For Pt (fcc), the aim is a heat capacity at 300 K of 24.56 J/(K·mol of atoms), within 0.06 J/(K·mol of atoms), by adjusting the share of Pt replaced by Ru. Each run is calculated with PET-OMAD-S in UPET 0.3.1. No settings other than 0, 25, 50, 75 and 100 % were accessible to the calculations.

The initial run at 100 % yields 23.89 J/(K·mol of atoms). The value from the first run, made at an extreme setting, lies below the target. With the search thus confined to one side, 50 % follows and gives 24.24 J/(K·mol of atoms). A linear estimate from the last two runs puts the target near 4 %. The closest setting available is 0 %, which gives 24.75 J/(K·mol of atoms). Drawn through the last two runs, a straight line meets the target at about 19 %. The next run is at 25 %, the nearest setting, and gives 24.43 J/(K·mol of atoms). The search ends without a match. The settings 0 % and 25 % are neighbours whose results bracket the target of 24.56 J/(K·mol of atoms), though both miss the tolerance. The closest result is that of 25 %, at 24.43 J/(K·mol of atoms), and a linear estimate puts the target at about 15 %.